The density of ScZnInO4 (R3m) should reach 5.414 g/cm³ within 0.010 g/cm³. The biaxial strain in the (0001) plane is varied to find the point. Method: PET-OMAD-S, program: UPET 0.3.1. The available settings are -2, -1, 0, +1 and +2 %. No others can be run.

The search starts at 0 %, which gives 5.467 g/cm³.
Stretching a crystal usually lowers its density. The value so far is too high. So +1 % is tried next. It gives 5.407 g/cm³.
This is close enough. The search is complete after two runs.
Between the runs, interpolation gives about +0.88 % for exactly 5.414 g/cm³.